Searching among crystals of space group P3m1 that contain ruthenium for a given maximum atomic spin moment

Which of 9 crystals of space group P3m1 that contain ruthenium has a maximum atomic spin moment of 1.510 μB, to within 0.010 μB? To answer this, the maximum atomic spin moment is calculated for one candidate at a time, with PBEsol in Quantum ESPRESSO 7.5. The following table shows the volume per atom of the candidates, as found in earlier calculations.

```
candidate	volume per atom (Å³)
Co2RhRu	12.1
CoCuRu	11.9
TaCrRu2N4	9.8
CoIrRu	12.8
CoNi2Ru	11.3
CrRu2WN4	9.6
CoRu	12.0
Co2NiRu	11.3
CoNiRu2	12.1
```

Since earlier results for crystals of space group P3m1 that contain ruthenium show the maximum atomic spin moment mostly to be larger when the volume per atom is larger, the candidates are chosen with this in mind.

We start with CoRu. Its maximum atomic spin moment is 1.539 μB. As the result lies above the target, the next choice is CoCuRu, with a smaller volume per atom of 11.9 Å³. It gives 1.504 μB. The result fits the target, so this is the crystal in question. In all, two runs were made.